Matching a shear modulus specification within crystals of space group P-1

This memo reports a search among 13 crystals of space group P-1 for one with a shear modulus of 116 GPa, to within 5 GPa. Candidates are calculated one after another with MACE-MPA-0 using MACE.

Below are the candidates with their volume per atom, obtained in earlier calculations.

| candidate | volume per atom (Å³) |
|---|---|
| Li4GeO4 | 10.3 |
| Si2GeSnO8 | 9.5 |
| CaMg5W2O12 | 11.4 |
| LuGaAg2O4 | 14.1 |
| TiTa2NbO8 | 11.8 |
| ZrGe2SnO8 | 10.4 |
| Y4Al2Si4SnPb | 21.7 |
| ZrHfCoP | 16.3 |
| PdPtAs4 | 20.4 |
| NaLiAg8Cl10 | 21.9 |
| Y2Sc4AlInN8 | 12.2 |
| Li4Sc2BiSbS8 | 19.7 |
| Sc8AlInN10 | 11.3 |

Within crystals of space group P-1, the volume per atom and the shear modulus have tended to move in opposite directions: those with a larger volume per atom mostly have a lower shear modulus. This informs the choice.

The first candidate is Si2GeSnO8, and its shear modulus comes out as 146 GPa. That is too high, so a crystal with a larger volume per atom is next: TiTa2NbO8, with a volume per atom of 11.8 Å³. It gives 75 GPa. Drawing a straight line through the last two points places the target near a volume per atom of 10.5 Å³. ZrGe2SnO8 (10.4 Å³) is nearest among those left and gives 113 GPa. That matches the target of 116 GPa, and the search ends after three runs.